The target is a strain normal to the plane of -0.99 % for GeO2 (rutile), within 0.20 %. The corresponding biaxial strain in the (001) plane is located by a sequence of rigid-ion Morse calculations in LAMMPS. Within the present scheme, calculations are possible exclusively at -3, -1.5, +1.5 and +3 %.

The search begins at -3 %, where the value is 2.16 %. The current value is too high. It is known that a crystal that is stretched in a plane usually gets thinner across it. The search therefore moves to -1.5 %, which yields 1.02 %. A straight line through the last two runs reaches the target at about +1.1 %. The nearest available setting, +1.5 %, gives -0.90 %. This value meets the target of -0.99 % within the tolerance, and no further run is needed.